Goal: a shear modulus of 99.27 GPa, within 5.00 GPa, among 8 crystals of two elements. Method RPBE, program VASP 6.6.1, one crystal per run.

From earlier calculations, volume per atom is already available for each candidate:

| candidate | structure | volume per atom (Å³) |
|---|---|---|
| RuAs2 | Pnnm | 17.5 |
| AlN | rock salt | 8.6 |
| ScBi | rock salt | 28.4 |
| TiO2 | rutile | 10.9 |
| ScN | rock salt | 11.8 |
| PbTe | rock salt | 36.6 |
| Si3Sn5 | P-43m | 30.9 |
| AlRu | CsCl type | 13.8 |

The choice of candidates relies on earlier results for crystals of two elements, in which a larger volume per atom has mostly come with a lower shear modulus.

ScBi first. Result 28.28 GPa. To bring the result up, RuAs2 is calculated next, with a smaller volume per atom of 17.5 Å³. It gives 102.18 GPa. Result for RuAs2: 102.18 GPa. Within tolerance. Search ends.